The task is to find a crystal with a transverse speed of sound of 2.32 km/s, within 0.04 km/s, among 13 crystals that contain nickel. Each candidate is calculated separately with MACE-MPA-0 in MACE.

The mean nearest-neighbour distance of each candidate has been calculated before. The table that follows reports these results.

```
candidate     structure  mean nearest-neighbour distance (Å)
CoNi5PdIrSi8         Pm                                 2.30
TiNi3Si3Ge           Pm                                 2.37
CdCoNiGe           P4mm                                 2.53
Co2NiPdGe4           Pm                                 2.38
FeCoNi2          P4/mmm                                 2.49
Ni3Cu3Sn2          Pmm2                                 2.60
FeNiBi2            Cmmm                                 2.75
CoNiPt2            Pmm2                                 2.55
Fe6NiPt          P4/mmm                                 2.51
NiPdIr2Si3Ge         Pm                                 2.40
Co2NiRu            P3m1                                 2.49
YCoNi4             Cmmm                                 2.48
Fe4Ni              R-3m                                 2.47
```

Among crystals that contain nickel, a larger mean nearest-neighbour distance has in earlier results mostly gone together with a lower transverse speed of sound. The search draws on this tendency.

We begin with Co2NiRu, which gives 3.26 km/s.

Since the value is too high, the next candidate should have a larger mean nearest-neighbour distance. For FeNiBi2 (2.75 Å), the result is 1.51 km/s.

A straight line through the last two results puts the target at a mean nearest-neighbour distance of about 2.63 Å. Among the remaining candidates, Ni3Cu3Sn2 comes nearest with 2.60 Å, and it gives 2.26 km/s.

By a linear estimate from the last two results, the target corresponds to a mean nearest-neighbour distance near 2.59 Å. The closest remaining candidate is CoNiPt2 (2.55 Å), which yields 2.30 km/s.

This lies within the tolerance. This crystal is the one that was sought.